# Determination of the pressure at which Al2GaInO6 (R3) attains a specified band gap

The aim is a band gap of 5.26 eV (tolerance 0.02 eV) for Al2GaInO6 (R3), to be reached by adjusting the pressure. All runs are carried out with GPAW 26.7.0 at the HSE06@PBE level. The geometries used here had been relaxed with PBEsol. No settings other than 0, 2.5, 5 and 7.5 GPa are available for runs.

The search is begun at 0 GPa, where 4.93 eV is found. At the outermost setting used in the first run, the value came out too low, which leaves only the settings on one side. Of these, 2.5 GPa is taken next and gives 5.04 eV. On a straight line through the last two results the target lies near 7.5 GPa. This is approximated by 7.5 GPa, which gives 5.25 eV. The result agrees with the target, 5.26 eV, to within the tolerance. The search is therefore stopped.